The goal was to identify which of 8 crystals of space group I-42m has an estimated Vickers hardness of 4.7 GPa to within 0.7 GPa. For this purpose, the estimated Vickers hardness was calculated with PET-OMat-S in UPET, one candidate after another. The candidates and their mean nearest-neighbour distance, taken from earlier calculations, are summarised in the following table.

```
candidate	mean nearest-neighbour distance (Å)
In4SbAsP2	2.64
Al2GaBN4	1.73
B4AsP3	1.98
Al2GaInSb4	2.72
AlGaIn10N12	2.12
Ga3InSb4	2.72
Si2GeSn5	2.69
In4As3P	2.63
```

Earlier results for crystals of space group I-42m link a larger mean nearest-neighbour distance to a lower estimated Vickers hardness in most cases, and this tendency served as a guide in choosing among them.

The first candidate, Al2GaBN4, gives an estimated Vickers hardness of 21.9 GPa.

The value exceeds the target, and we therefore selected In4As3P, whose mean nearest-neighbour distance of 2.63 Å is larger. Its calculation gives 4.1 GPa.

The crystal thus meets the target of 4.7 GPa within the tolerance and is the one the search was aimed at.